The aim is to find the biaxial strain in the (10-10) plane at which AlGa2InO6 (P-3m1) has an in-plane stress of -3.9 GPa, within 0.4 GPa. Method: PBE in Quantum ESPRESSO 7.5. Calculations can be done at -1.5, -0.75, +0.75 and +1.5 % and at no other setting.

At +0.75 % the result is 1.7 GPa. -1.5 % comes next, because more stretching needs more tensile stress and the value so far is too high. It gives -3.6 GPa. Close enough to the target. Search finished after two runs.